Which of 10 crystals of space group Pa-3 has a shear modulus of 37.05 GPa, within 4.00 GPa? Candidates are calculated one at a time with PET-OMat-S in UPET 0.3.1.

The following volumes per atom come from earlier calculations on the candidates.

```
candidate  volume per atom (Å³)
InAs                      26.96
AlAs                      21.64
RuS2                      15.03
PdSe2                     20.65
PtTe2                     24.87
RuSe2                     17.97
NiP2                      13.55
PtP2                      15.81
GaAs                      21.94
CoSb2                     20.31
```

Earlier results for crystals of space group Pa-3 indicate that those with a larger volume per atom mostly have a lower shear modulus, and the search uses this. Run 1: PtP2, giving 119.96 GPa. To lower the result, PtTe2 is tried, with a larger volume per atom of 24.87 Å³. It gives 18.56 GPa. The linear estimate from the last two results is a volume per atom of about 23.22 Å³. The closest candidate left is GaAs, at 21.94 Å³, which gives 36.16 GPa. The search stops here, since this crystal matches 37.05 GPa.